## Searching crystals of space group Amm2 for a wanted minimum direct gap

Which of 11 crystals of space group Amm2 has a minimum direct gap of 0.98 eV, within 0.10 eV? To find out, we calculate the minimum direct gap with r2SCAN in VASP, one candidate at a time. For each candidate, the volume per atom is known from previous calculations. These values are collected here.

| candidate | volume per atom (Å³) |
|---|---|
| Ta2NbTl3B2O12 | 13.46 |
| AlB3P4 | 13.86 |
| CuAgC4N6 | 13.81 |
| Al2GaInN4 | 11.88 |
| AlB3As4 | 16.05 |
| Hf2SnPb3O9 | 14.07 |
| Si7Sn | 21.73 |
| KYHf2O6 | 13.64 |
| KSnI2Br | 46.27 |
| WMoO6 | 14.08 |
| AlB3Sb4 | 21.03 |

Earlier results for crystals of space group Amm2 show that those with a larger volume per atom mostly have a smaller minimum direct gap. We used this to guide our choice of candidates. The first candidate is Si7Sn, and its minimum direct gap comes out as 0.52 eV. The result is below the target. Following the rule of thumb, we turn to a smaller volume per atom and try AlB3Sb4 (21.03 Å³), which gives 0.22 eV. With AlB3Sb4, the value went the wrong way, contrary to what the rule of thumb suggests. Evidently the volume per atom alone does not decide the outcome. We carry on. We need to bring the value up, so the next crystal should have a smaller volume per atom. We pick AlB3As4 (16.05 Å³) and get 0.93 eV. With this result the crystal meets the requirement, and the search stops.